This section describes a search for the number of layers that brings the band gap of BN (R3m) to 5.053 eV, with a tolerance of 0.030 eV. All runs use r2SCAN+rVV10 in VASP. Runs are possible at the following settings only: 1, 2, 3 and 4 layers.

A first calculation at 4 layers yields 4.656 eV.

The first run was made at the extreme setting of the range, and the value obtained there was too low. Only settings on one side remain, so 3 layers is run next. It gives 4.818 eV.

The direction of the last step was correct, but its size was too small. A further step to 1 layer gives 5.176 eV.

The runs at 1 layer and 3 layers lie on either side of the target, so an intermediate setting of 2 layers is used. This gives 5.071 eV.

This result is accepted as within the tolerance, and the search is concluded.